Matching a set density of states near the Fermi level among crystals that contain scandium

This search covers 13 crystals that contain scandium. It seeks a density of states near the Fermi level of 0.62 states/eV per atom (tolerance 0.02 states/eV per atom) and calculates it with PBE in SIESTA for one candidate at a time.

Candidates and their mean nearest-neighbour distance, known from earlier calculations:

| candidate | structure | mean nearest-neighbour distance (Å) |
|---|---|---|
| ScCu2 | I4/mmm | 2.676 |
| ScTi6W | P-6m2 | 2.882 |
| YSc4N5 | I4/mmm | 2.232 |
| ScTaS2 | P-3m1 | 2.560 |
| ScGe | Cmcm | 2.714 |
| ScAl2 | cubic Laves | 2.838 |
| RbScNb2O6 | I-42m | 2.137 |
| ScSbO4 | P-4m2 | 2.072 |
| ScAl3 | Cu3Au type | 2.909 |
| LiScC2 | P4/nmm | 1.784 |
| ScN | NiAs type | 2.264 |
| NaScInHg | P4/nmm | 3.075 |
| KScNb2O6 | P4/mmm | 2.150 |

Earlier results show a pattern for crystals that contain scandium. Those with a larger mean nearest-neighbour distance mostly also have a higher density of states near the Fermi level, which guides the next pick.

The first candidate is ScTi6W. Its density of states near the Fermi level comes out at 1.33 states/eV per atom.

Above the target. A smaller mean nearest-neighbour distance is tried with ScSbO4 (2.072 Å), which gives 0.02 states/eV per atom.

A straight line through the last two results puts the target at a mean nearest-neighbour distance of about 2.443 Å. Of those left, ScTaS2 comes nearest (2.560 Å) and gives 0.31 states/eV per atom.

Too low. Next comes ScGe, with a larger mean nearest-neighbour distance of 2.714 Å, giving 0.52 states/eV per atom.

The last two results, on a straight line, call for a mean nearest-neighbour distance near 2.787 Å. ScAl2 comes closest with 2.838 Å and gives 0.62 states/eV per atom.

The match to 0.62 states/eV per atom identifies this crystal as the one sought. Five runs were made in all.